## Which biaxial strain in the (0001) plane yields the wanted strain normal to the plane for Zn4GaInO7 (P6_3/mmc)

Task: find the biaxial strain in the (0001) plane at which the strain normal to the plane of Zn4GaInO7 (P6_3/mmc) reaches -1.04 %, within 0.20 %. Calculations with PBE in the unnamed plane-wave code answer this. The available settings are -2.4, -1.2, +1.2 and +2.4 %, and nothing in between can be run.

The first run, at -1.2 %, gives 1.01 %.

Current value: too high. It is known that a crystal that is stretched in a plane usually gets thinner across it. Accordingly, +2.4 % comes next and gives -2.04 %.

From the last two runs, a linear estimate gives roughly +1.2 %. +1.2 % is the nearest setting on offer, and it yields -1.02 %.

Close enough to -1.04 %. The search stops after three runs.